# Searching among films that contain iodine for a crystal with a target electron affinity

The electron affinity is to be calculated with PBE+D3(BJ) in VASP 6.6.1, one crystal at a time, until one of 8 films that contain iodine is found with a value of 1.437 eV, within 0.100 eV. Lattice and atomic positions were taken from an earlier relaxation carried out with PBEsol.

Earlier calculations give the band gap for every candidate, as the following table shows.

```
candidate      crystal structure                     film  band gap (eV)
Hg2AsI(11-20)                R3m                    9.0 Å           1.37
BaIF(100)                 P4/nmm                   11.5 Å           3.63
NaI(110)                       –  11 Å, Na at the surface           3.19
BaSrPI(11-20)                R3m                    9.2 Å           1.28
AgAsPI(110)                 Pmm2                    5.5 Å           0.37
Cu5I2Cl3(110)                  –    9 Å, I at the surface           0.87
Na3Ag2I5(110)                  –  11 Å, Ag at the surface           1.81
CsI(110)               CsCl type                   12.7 Å           3.50
```

A guide for the search comes from earlier results for films that contain iodine. Within this group, a larger band gap mostly goes with a smaller electron affinity.

Candidate 1 is AgAsPI(110), giving 4.381 eV. Since the value is too high, the next crystal should have a larger band gap. The choice is CsI(110), at 3.50 eV, and it yields 1.422 eV. This value satisfies the tolerance, and the search among the crystals stops with this one.